Problem: find the pressure for which the calculated volume per atom of Cu (fcc) lies within 0.020 Å³ of 11.723 Å³. Method: PBE, in ABINIT 10.8.3. Only the following settings are available for runs: 0, 1.5, 3 and 6 GPa.

At 6 GPa, the starting point, the result is 11.507 Å³.
At this stage the value is too low. Physics helps with the next step: pressure lowers the volume per atom. We therefore choose 3 GPa, which gives 11.722 Å³.
The value falls within the tolerance, so no further runs are needed. In all, the search took two runs.